Finding the pressure at which MgNiBi (half-Heusler) reaches a chosen mean nearest-neighbour distance

The task is to find the pressure at which MgNiBi (half-Heusler) has a mean nearest-neighbour distance of 2.6883 Å, allowing a deviation of 0.0020 Å. To do so, we perform calculations with CHGNet 0.3.0 in the chgnet package. The calculations can be carried out only at the following settings: 0, 1, 2 and 3 GPa.

To begin with, we try 0 GPa, and the result is 2.7132 Å.

The current value is too high. From physics we expect the following: pressure usually brings the atoms closer together. Following this, we continue with 2 GPa and obtain 2.6882 Å. This lies within the tolerance, and we stop the search at this point.